Goal: find among 8 crystals of space group P4/mmm that contain oxygen a crystal whose elastic constant C44 is 41.35 GPa, within 2.00 GPa. Each candidate was calculated separately with PET-OMat-S in UPET 0.3.1.

The volume per atom of each candidate was already known from earlier calculations and is listed below.

| candidate | volume per atom (Å³) |
|---|---|
| Ba2HfMnO6 | 13.91 |
| Ba2MgHgO4 | 19.38 |
| WTeO6 | 14.16 |
| Sr2TiMnO6 | 11.95 |
| K3VBi2O9 | 14.52 |
| MoSeO2 | 18.29 |
| WSO6 | 12.58 |
| WSeO6 | 13.55 |

The choice followed earlier results for crystals of space group P4/mmm that contain oxygen, in which a larger volume per atom was mostly accompanied by a lower elastic constant C44.

The search began with WSeO6. Its elastic constant C44 was 74.95 GPa. The value was above the target. We moved to a larger volume per atom and took K3VBi2O9 (14.52 Å³), which gave 55.06 GPa. This was too high, so a crystal with a larger volume per atom came next: MoSeO2, whose volume per atom is 18.29 Å³. It gave 40.42 GPa. The result was within the tolerance, and the search ended with this crystal.